Here is the search for a volume per atom of 14.2 Å³, within 0.7 Å³, among 13 crystals that contain tin. Each candidate was calculated in turn with PET-OMat-S in UPET.

Each candidate's mean atomic mass was known in advance:

```
candidate    structure  mean atomic mass (u)
Al2Fe6Si3Sn       P3m1                  49.3
NbSnPbC           P3m1                 107.7
SnP           P6_3/mmc                  74.8
Zr2HfSnO8         Pmm2                  50.6
TaSiSn          P3_212                 109.2
HfSnS4          P2_1/m                  70.9
Sc3GeSn          Pm-3m                  65.2
SnPbTeS           Pmmn                 121.4
InAuSn2        Heusler                 137.3
Zr2PtSnS8         C2/c                  62.7
EuSnN2            P3m1                  74.7
Co3Cu3Sn2         R-3m                  75.6
ScSnSbTe4         F222                 113.7
```

For crystals that contain tin, previous results suggest that the mean atomic mass and the volume per atom mostly rise together. Candidates with a higher mean atomic mass should therefore have a larger volume per atom, and I chose on that basis. I started with InAuSn2, which gave 24.9 Å³. That is too high, so the next candidate needed a lower mean atomic mass: Co3Cu3Sn2, with 75.6 u. It gave 13.7 Å³. That puts it within the tolerance, so I stopped the search with this crystal.